**Locating a prescribed ionisation energy within a set of films that contain silicon**

We seek a crystal with an ionisation energy of 8.56 eV, within 0.20 eV, among 11 films that contain silicon. Each candidate is calculated in turn with HSE06@PBE, using GPAW. All calculations start from structures that had been relaxed with PBEsol.

The table below lists the band gap for each candidate. These values come from earlier calculations.

| candidate | crystal structure | film | band gap (eV) |
|---|---|---|---|
| HfSiC2(11-20) | P3m1 | 8.3 Å | 1.77 |
| Al2SiGeO7(010) | Cm | 7.9 Å | 4.73 |
| SrSiN2(010) | P2_1/c | 7.3 Å | 2.97 |
| SiO2(110) | C222_1 | 4.3 Å | 7.41 |
| Si5S2O8(10-10) | – | 7 Å, S at the surface | 2.63 |
| SnSiO4(110) | C222_1 | 5.1 Å | 4.42 |
| Zr3Si3N6Cl2F4(010) | – | 7 Å, Cl at the surface | 4.26 |
| Li2CdSiO4(100) | C2/m | 19.2 Å | 3.14 |
| SiSn(11-20) | P3m1 | 8.5 Å, H-capped | 1.77 |
| Si3H(0001) | – | 10 Å, H-capped, H at the surface | 1.49 |
| In2Si2O7(110) | C2/m | 15.6 Å | 4.20 |

In films that contain silicon, the ionisation energy has mostly increased with the band gap in earlier results. The search relies on this tendency when choosing candidates.

The search starts with Li2CdSiO4(100), which gives 3.95 eV.

This result is too low. A crystal with a larger band gap is taken next. This is SiO2(110), with a band gap of 7.41 eV, and it gives 9.73 eV.

The target lies below this value. The next crystal should have a smaller band gap, and Al2SiGeO7(010), at 4.73 eV, is chosen. Its result is 8.77 eV.

The last two results define a straight line that meets the target at a band gap near 4.14 eV. The candidate In2Si2O7(110), with 4.20 eV, comes closest. The calculation gives 8.67 eV.

This crystal meets the target of 8.56 eV within the tolerance. Four runs were needed in total.